So, for Gd2AuSn4 (P-4m2): which strain along [100] under uniaxial stress brings its transverse strain to 0.899 %, to within 0.090 %? We'll work it out with PBEsol, using VASP. Keep in mind that the choices are -2.4, -1.2, +1.2 and +2.4 %. We can't do a run at any other setting.

Our first run is at +2.4 %, and it comes out at −0.899 %. So far the result is too low. The physics helps here: a crystal that is stretched in one direction usually shrinks across it. Following that, we pick +1.2 %, which comes out at −0.454 %. If you draw a straight line through the last two points, it reaches the target near −2.4 %. So we go to −2.4 %, the closest available, and get 0.919 %. This result meets the target within the tolerance, and with three runs made, we're finished.